Search over pressure for a target density of Ag6AsPS6 (R3)

Runs with PET-MAD-S 1.6 in UPET 0.3.1 were carried out on Ag6AsPS6 (R3) to find the pressure that gives a density of 5.450 g/cm³, within 0.010 g/cm³. Only the settings 0, 0.5, 1 and 1.5 GPa are available for the runs.

A first run was made at 0 GPa, giving 5.211 g/cm³. The value obtained so far is too low. Since pressure raises the density, the next run is made with 0.5 GPa, which gives 5.299 g/cm³. A straight line through the last two runs reaches the target at about 1.36 GPa. The nearest available setting, 1.5 GPa, was run next and gave 5.456 g/cm³. The result lies within the tolerance of the target, and no further runs are made. In total, three runs were required.